### The density of crystals that contain lithium and the search for a target value

Which of 12 crystals that contain lithium has a density of 7.52 g/cm³, within 0.10 g/cm³? To find out, the density is calculated with SevenNet-0 in SevenNet 0.13.0 for one candidate at a time. The mean atomic mass of each candidate is already known and is listed in the table below.

```
candidate           mean atomic mass (u)
LiZr2GaO6 (P4/mmm)                 35.51
Na2Li2SeO (R3m)                    25.81
Li2Ga2TeS3 (C2)                    47.14
Li2TeO4 (Cmcm)                     29.35
Li4MgZnSiGeO8 (Pm)                 21.63
LiLaTi2O6 (Amm2)                   33.76
Li3Y (Fm-3m)                       27.43
Li2VAlO4 (P2/m)                    19.48
LiNbS2 (P-6m2)                     40.99
LiPd2BiO4 (P4/nmm)                 61.59
LiTl2FeF6 (P-3m1)                  58.55
Li2IrO3 (C2/m)                     42.35
```

For crystals that contain lithium, earlier results indicate that the density is mostly higher where the mean atomic mass is higher. The choice of candidates follows this trend.

Our first calculation is for Li2TeO4, and the result is 3.95 g/cm³.

The result lies below the target, and we therefore turn to a crystal with a higher mean atomic mass: LiPd2BiO4, whose mean atomic mass is 61.59 u. It gives 7.55 g/cm³.

The result agrees with the target within the tolerance, so the search ends with this crystal.